### Density of Al4CuRu (P4/mmm) as a function of biaxial strain in the (001) plane

Calculations with r2SCAN in VASP 6.6.1 are used to find the biaxial strain in the (001) plane that gives Al4CuRu (P4/mmm) a density of 4.52 g/cm³, with a tolerance of 0.01 g/cm³. Runs are available at -1, 0, +1 and +2 % and at no intermediate or further settings.

Starting at 0 %, the calculated value is 4.59 g/cm³. The result so far is too high. Since stretching a crystal usually lowers its density, the next run used +1 %, which gave 4.52 g/cm³. This is sufficiently close to the target of 4.52 g/cm³, so the search ends after two runs.